To find the pressure that brings the minimum direct gap of AlGaIn2N4 (P3m1) to 1.18 eV (tolerance 0.04 eV), we ran a series of G0W0@PBE calculations in VASP. Each structure had been relaxed with PBE before the present calculations. Within this study, runs can be made at 0, 6, 9 and 12 GPa and at no other setting.

Our initial setting of 0 GPa gives 1.11 eV. 9 GPa was tried next, because the first run, made at the end of the range of settings, gave a value that was too low and left candidates on one side only. It gave 1.39 eV. With the target bracketed by 0 GPa and 9 GPa, a run at the intermediate setting 6 GPa yields 1.30 eV. No setting reached the target of 1.18 eV. The neighbouring settings 0 GPa and 6 GPa bracket it, but neither result lies within the tolerance. The closest is 0 GPa, with 1.11 eV, and linear interpolation between the two results places the target at about 2.2 GPa.